Which of 12 crystals that contain hafnium has an elastic constant C11 of 77 GPa, within 10 GPa? We calculate the elastic constant C11 with PET-OMat-S in UPET 0.3.1, one candidate at a time.

We already know the formation energy of every candidate from earlier calculations. Here they are.

```
candidate              formation energy (eV/atom)
ZrHfTaN3 (P-3m1)                          -1.5278
HfTa2N3 (P-6m2)                           -1.0799
HfAlSiC (R3m)                             -0.2720
ZrHf4NbN6 (P3m1)                          -1.6799
Zr2HfCN2 (P-3m1)                          -1.5673
HfTaVC3 (P3m1)                            -0.6884
Hf2TaNbCN3 (P4mm)                         -1.2360
HfTaRu4Si4 (P4/mmm)                       -0.5285
Hf4Sb4C (I4/mmm)                           0.0987
Hf4PtSnC4 (P3m1)                          -0.2259
Zr3Hf3N8 (R-3m)                           -1.6746
HfNiPb (half-Heusler)                     -0.3070
```

For crystals that contain hafnium, a higher formation energy mostly means a lower elastic constant C11. We use this to choose the next candidate.

1. First candidate: Zr2HfCN2. Result: 427 GPa.
2. This is too high. So the next crystal should have a higher formation energy. We take Hf4Sb4C, with formation energy 0.0987 eV/atom. It gives 82 GPa.

That matches the target. The search stops here.